**The minimum direct gap as a search criterion across crystals that contain cadmium**

Target: a minimum direct gap of 1.48 eV, within 0.10 eV. Candidates: 13 crystals that contain cadmium. Method: HSE06@PBE in GPAW, one candidate per run. The structures come from an earlier relaxation with r2SCAN.

We already know the mean atomic mass of all candidates. The table shows it.

| candidate | mean atomic mass (u) |
|---|---|
| Cd5SnSeS5 (Cm) | 77 |
| ZnCd3Te2Se2 (Amm2) | 102 |
| Cd4Te3Se (P3m1) | 114 |
| Mg2Cd2Te3Se (Cm) | 92 |
| ZnCdTe2 (I-42d) | 108 |
| CdPbTeSe (P3m1) | 132 |
| Cd4SeS3 (P-43m) | 78 |
| MgZnCdHg3Te6 (P1) | 131 |
| MgCdC2S6 (R-3) | 35 |
| Cs2CdCl4 (I4/mmm) | 74 |
| MgCdMo2O8 (P2) | 38 |
| ZnCd3Se2S2 (P3m1) | 78 |
| Cd3TeS2 (Cmc2_1) | 88 |

This trend holds for crystals that contain cadmium in earlier results: a higher mean atomic mass mostly means a smaller minimum direct gap. It guides the next choice.

We start with Cs2CdCl4. It gives 4.89 eV. Since the value is too high, we try CdPbTeSe. Its mean atomic mass of 132 u is higher. The result is 1.47 eV. This crystal matches the target of 1.48 eV. No further candidates are needed.